The question for this entry: at which pressure does the lattice parameter a of CoBC (P-6m2) reach 2.7264 Å, within 0.0010 Å? We answer it with PBE calculations in VASP. Only 0, 1.5, 3 and 6 GPa are available as settings for a run.

At 0 GPa the result is 2.7360 Å. Our last value was too high, and since pressure usually shortens the lattice parameters, we know where to look next. The run at 1.5 GPa gives 2.7327 Å.

A straight line through the last two runs reaches the target at about 4.4 GPa. The nearest setting we can use is 3 GPa, and it gives 2.7294 Å. We moved in the right direction, just not far enough. The next run is at 6 GPa, further on, and gives 2.7231 Å. We stop here with no setting that works. The results for 3 GPa and 6 GPa lie on either side of 2.7264 Å, and these two settings are next to each other, so there is nothing in between to try. Neither is within the tolerance. The closest is 3 GPa, giving 2.7294 Å, and a straight line between the two results crosses the target at about 4.4 GPa.

To keep the record complete, every run described above appears in the table below, earliest first.

| pressure (GPa) | a (Å) |
|---|---|
| 0 | 2.7360 |
| 1.5 | 2.7327 |
| 3 | 2.7294 |
| 6 | 2.7231 |